### Selecting from crystals that contain nickel by maximum zone-centre phonon frequency without LO shift

We look for a crystal with a maximum zone-centre phonon frequency without LO shift of 202.33 cm⁻¹ within 8.00 cm⁻¹ among 13 crystals that contain nickel. Each candidate gets its own PET-OMat-S calculation in UPET 0.3.1. Earlier calculations give the mean nearest-neighbour distance of each candidate, as the following table lists.

\begin{tabular}{lr}
\hline
candidate & mean nearest-neighbour distance (Å) \\
\hline
Ti2NiRu (P4/mmm) & 2.63 \\
Ni2Ru2Si3Ge (Pm) & 2.37 \\
Fe2Co3Ni2 (I4mm) & 2.47 \\
Co3Ni4Cu (P4mm) & 2.46 \\
MnNi6Pt (P4/mmm) & 2.52 \\
Al3NiRhRu (P4mm) & 2.55 \\
ZrNiGe2 (Pmn2\_1) & 2.50 \\
AlCoNi2 (R3m) & 2.46 \\
Al2CoNi (I4/mmm) & 2.47 \\
NiPtW2 (Pmm2) & 2.71 \\
Mg2Ni4RhRuC2 (I4/mmm) & 2.10 \\
Al3NiIrRu (P3m1) & 2.54 \\
NiAgAu2 (F-43m) & 2.76 \\
\hline
\end{tabular}

Among crystals that contain nickel, a larger mean nearest-neighbour distance mostly goes with a lower maximum zone-centre phonon frequency without LO shift, according to earlier results. This guides our choice of candidates.

1. We start with Al2CoNi, which gives 361.07 cm⁻¹.
2. The value lies above the target, so the next candidate has a larger mean nearest-neighbour distance: Ti2NiRu at 2.63 Å, giving 332.69 cm⁻¹.
3. We need a larger mean nearest-neighbour distance and take NiAgAu2, with 2.76 Å. It returns 161.32 cm⁻¹.
4. A straight line through the last two results places the target at a mean nearest-neighbour distance of about 2.73 Å. Among the remaining candidates, NiPtW2 comes nearest, with 2.71 Å, and gives 200.27 cm⁻¹.

With this the target 202.33 cm⁻¹ is reached, and this crystal is our answer. The search uses four runs.